At which biaxial strain in its plane does the film height of CdCoBr4 (single layer) come to 3.12 Å, within 0.01 Å? I answered this with calculations using PBE in the unnamed plane-wave code. Only -2, -1, 0, +1 and +2 % can be used as settings.

I started at 0 %, which gives 3.03 Å. This is below the target, and a single run does not show which way to go, so I made a second run at +1 %. It gives 2.99 Å. Drawing a straight line through the two most recent results puts the target at roughly −2.3 %. The nearest setting I can use is −2 %. It gives 3.12 Å. That is close enough to the target of 3.12 Å, and no further runs were needed.

The following table gives the complete sequence of runs described above.

```
strain (%)	height (Å)
0	3.03
1	2.99
-2	3.12
```